What pressure puts the lattice parameter a of MgTe (wurtzite) at 4.4751 Å? Within 0.0100 Å is good enough. We try settings one by one with PET-MAD-S 1.6 in UPET 0.3.1. Runs are possible at 0, 1.5, 3 and 6 GPa. That's the full list.

The first run is at 0 GPa, and it gives 4.5729 Å. The last value was too high. We know pressure usually shortens the lattice parameters. That tells us the side to search. 3 GPa is next, and it gives 4.4528 Å. The target is caught between 0 GPa and 3 GPa. We go to 1.5 GPa, between the two, and get 4.5104 Å. 1.5 GPa and 3 GPa are neighbours. The target of 4.4751 Å lies between their results. Neither result is within the tolerance, though. The closest is 3 GPa, with 4.4528 Å. A straight line between the two reaches 4.4751 Å at about 2.4 GPa.